Which of 13 crystals that contain titanium has a formation energy of -0.36 eV/atom, within 0.06 eV/atom, is examined here with PET-MAD-S 1.6 in UPET, the formation energy being calculated for one candidate at a time.

The following table lists the candidates together with their mean nearest-neighbour distance, taken from earlier calculations.

| candidate | structure | mean nearest-neighbour distance (Å) |
|---|---|---|
| HfTi3As3C | R3m | 2.46 |
| Zr4TiC5 | C2/m | 2.29 |
| Ti2CN | R-3m | 2.14 |
| ZrTiN | Cmmm | 2.15 |
| Ti6VW3Si6 | P312 | 2.53 |
| TiTaMo2 | Heusler | 2.77 |
| TiMo3 | Cmmm | 2.72 |
| TiPtSi2 | Pmn2_1 | 2.52 |
| Ti2VC3 | Immm | 2.13 |
| Ti2TaCu3 | P3m1 | 2.64 |
| HfTi2MoN4 | I-4m2 | 2.12 |
| Ti3WSi4 | Pmm2 | 2.62 |
| Ti4Si3Ge | P2/m | 2.60 |

In earlier results for crystals that contain titanium, crystals with a larger mean nearest-neighbour distance were mostly found to have a higher formation energy, and this was taken into account in choosing the next candidate.

The first candidate is Zr4TiC5, for which a formation energy of -1.01 eV/atom is obtained. To raise the result, a crystal with a larger mean nearest-neighbour distance is selected: Ti4Si3Ge (2.60 Å). Its calculation yields -0.52 eV/atom. A straight line through the last two results places the target at a mean nearest-neighbour distance of about 2.70 Å. Of the remaining candidates, TiMo3 comes nearest (2.72 Å) and gives -0.08 eV/atom. A straight-line estimate through the latest two results gives a mean nearest-neighbour distance of about 2.64 Å. Of the candidates not yet calculated, Ti2TaCu3 lies nearest, at 2.64 Å, and yields 0.19 eV/atom. The rule of thumb is not borne out by Ti2TaCu3, whose result lies further from the target. Factors other than the mean nearest-neighbour distance are evidently involved, and further candidates are calculated. To lower the result, a crystal with a smaller mean nearest-neighbour distance is selected: Ti3WSi4 (2.62 Å). Its calculation yields -0.35 eV/atom. The target of -0.36 eV/atom is reached within the tolerance, and the search was completed after five runs with this crystal.